PBE calculations in Quantum ESPRESSO, one candidate at a time, are used to find which of 12 crystals that contain oxygen has a density of 5.70 g/cm³ to within 0.09 g/cm³. Known mean atomic mass of each candidate:

| candidate | mean atomic mass (u) |
|---|---|
| FeNiSi2O6 (R-3) | 26.7 |
| TiGeO3 (cubic perovskite) | 33.7 |
| LiLaTi2O6 (I-42m) | 33.8 |
| Zn5BeO6 (P31m) | 36.0 |
| SnO2 (Pa-3) | 50.2 |
| Sr2CoReO6 (I4/m) | 51.6 |
| ZrTiSn2O6 (Fm-3m) | 47.3 |
| NaAgO (I4/mmm) | 49.0 |
| BaYFeCuO5 (P4mm) | 47.3 |
| LiZr2SbO6 (P4/mmm) | 40.7 |
| ScInO3 (R32) | 41.6 |
| K2TaNbO6 (P4/mmm) | 44.8 |

Earlier results for crystals that contain oxygen show that those with a higher mean atomic mass mostly have a higher density. This guides the choice of the next candidate. FeNiSi2O6 is calculated first and gives 4.07 g/cm³. To bring the value up, LiZr2SbO6 is chosen for its higher mean atomic mass (40.7 u). Result: 4.85 g/cm³. The result is too low. Moving to a higher mean atomic mass, ZrTiSn2O6 at 47.3 u gives 5.88 g/cm³. To bring the value down, K2TaNbO6 is chosen for its lower mean atomic mass (44.8 u). Result: 5.70 g/cm³. The result is close enough to 5.70 g/cm³, and the search ends with this crystal.